This search looks for the biaxial strain in the (100) plane at which HfNi2Si2 (I4/mmm) has a volume per atom of 13.27 Å³, within 0.02 Å³. Each run uses PBEsol in VASP 6.6.1. Runs are available only at 0, +1, +2 and +3 %.

The first setting is 0 %. It gives 13.23 Å³.
The last result was too low. The next setting was chosen on the side indicated by a known effect. That effect is that stretching a crystal usually gives it more volume. With +2 %, the value is 13.46 Å³.
The results at 0 % and +2 % bracket the target. So +1 %, which lies between them, is next. It gives 13.35 Å³.
The settings 0 % and +1 % are neighbours. The target of 13.27 Å³ lies between their results. Neither result is within the tolerance. The closer one is 0 %, with 13.23 Å³. A straight line between the two results reaches the target at about +0.3 %.